# A search among films with (001) faces that contain oxygen for a given band gap

Calculations with PBE in GPAW are made one candidate at a time to find which of 15 films with (001) faces that contain oxygen has a band gap of 2.685 eV, within 0.200 eV. Earlier calculations give the following values of mean nearest-neighbour distance for the candidates.

| candidate | crystal structure | film | mean nearest-neighbour distance (Å) |
|---|---|---|---|
| AlInO3(001) | C2/m | 5.9 Å | 1.85 |
| Sr2FeO4(001) | – | 12 Å, Sr at the surface | 2.11 |
| MgZnCuO3(001) | – | 9 Å, Cu at the surface | 2.07 |
| ZnP2O6(001) | C2/c | 9.5 Å | 1.59 |
| CdSnO3(001) | Pnma | 8.3 Å | 2.11 |
| AlPO4(001) | P2_1 | 9.0 Å | 1.58 |
| ZrGeO4(001) | I4_1/a | 5.3 Å | 1.86 |
| Na2SO4(001) | Fddd | 9.4 Å | 1.75 |
| SrMnPbO4(001) | – | 12 Å, Pb at the surface | 2.11 |
| ZrGeSeO3(001) | – | 11 Å, Se at the surface | 1.96 |
| Al2O3(001) | C2/m | 5.5 Å | 1.77 |
| SiO2(001) | – | 9 Å, O at the surface | 1.61 |
| GeO2(001) | P4_32_12 | 5.5 Å | 1.73 |
| BiVO4(001) | I4_1/a | 5.9 Å | 1.83 |
| Ti2O3(001) | Pnma | 4.1 Å | 1.90 |

Among films with (001) faces that contain oxygen, those with a larger mean nearest-neighbour distance have mostly had a smaller band gap in earlier results, and the search uses this as a guide.

First, MgZnCuO3(001) is calculated. Its band gap is 0.000 eV. This is below the target, so the next candidate has a smaller mean nearest-neighbour distance: Al2O3(001), with a mean nearest-neighbour distance of 1.77 Å. It gives 2.945 eV. From a straight line through the last two results, the target corresponds to a mean nearest-neighbour distance of about 1.80 Å. The nearest candidate left is BiVO4(001), with 1.83 Å. It gives 2.590 eV. The result agrees with the target of 2.685 eV within the tolerance. The search ends with this crystal.